SrZrAl2O6 (R32): locating the pressure that yields a chosen density

For SrZrAl2O6 (R32), the pressure is sought at which the density equals 5.706 g/cm³ to within 0.020 g/cm³. The density is calculated with PBEsol using Quantum ESPRESSO 7.5. No settings other than 0, 4, 8, 12 and 16 GPa could be computed in this series.

The first run, at 0 GPa, gave 5.393 g/cm³.

The present result is too low, and because pressure raises the density, the appropriate side of the range is clear. The next run, at 8 GPa, returned 5.609 g/cm³.

According to a linear estimate based on the last two runs, the target lies at about 11.6 GPa. The nearest possible setting is 12 GPa, and it gave 5.708 g/cm³.

The result agrees with the target of 5.706 g/cm³ within the tolerance, so no further runs are needed. The search took three runs.